# Finding the shear strain between [110] and [001] at which PtSnS (P2_13) reaches a target band gap

At which shear strain between [110] and [001] does the band gap of PtSnS (P2_13) reach 1.098 eV, within 0.006 eV? Calculations with HSE06@PBE in GPAW answer this. All calculations start from structures that had been relaxed with PBEsol. Runs can only be done at 0, +1.12, +2.25 and +3.38 %. Nothing in between is available.

The first run, at 0 %, gives 1.113 eV.

With the first run at an extreme setting giving too high a value, there was only one way to go, and +1.12 % was run next, giving 1.085 eV.

Neither 0 % nor +1.12 %, adjacent among the available settings, gives a result within the tolerance, although their results enclose 1.098 eV. The closer of the two is +1.12 % with 1.085 eV. A linear estimate places the crossing at about +0.6 %.